Crystals that contain manganese: a search by Debye temperature

Here we have 11 crystals that contain manganese, and we look for one with a Debye temperature of 346 K, within 10 K. The Debye temperature is calculated for one candidate at a time with PET-OMat-S in UPET 0.3.1. Here is the mean nearest-neighbour distance for each candidate, as found in earlier calculations:

```
candidate,mean nearest-neighbour distance (Å)
HfMn3Fe3SiGe5 (P2),2.5099
MnFeSb (P-62m),2.5856
MnRhBiAs (P3m1),2.6005
Mn2Fe2Co10NiPd (I4/mmm),2.4947
MnFe9PdPt (Pm),2.4793
Mn3Fe3Ge2 (Pmmm),2.4661
MnNi2Pt (R-3m),2.5219
MnFe2Pd7Pt2 (Pmm2),2.7387
YTa3Mn3Ge6 (P6mm),2.6045
MnFe2Co2Ni7 (Pmmm),2.4688
MnCo2 (Fmmm),2.4356
```

To choose well, we use what earlier results show for crystals that contain manganese, namely that a larger mean nearest-neighbour distance mostly comes with a lower Debye temperature.

For MnFeSb, the first one we try, the Debye temperature is 205 K.

To bring the value up, we go to a crystal with a smaller mean nearest-neighbour distance: Mn3Fe3Ge2, at 2.4661 Å. This gives 471 K.

If we draw a straight line through the last two results, the target falls at a mean nearest-neighbour distance of about 2.5223 Å. The closest remaining candidate is MnNi2Pt (2.5219 Å), which gives 345 K.

So this is the crystal we were looking for, and the search stops here after three runs.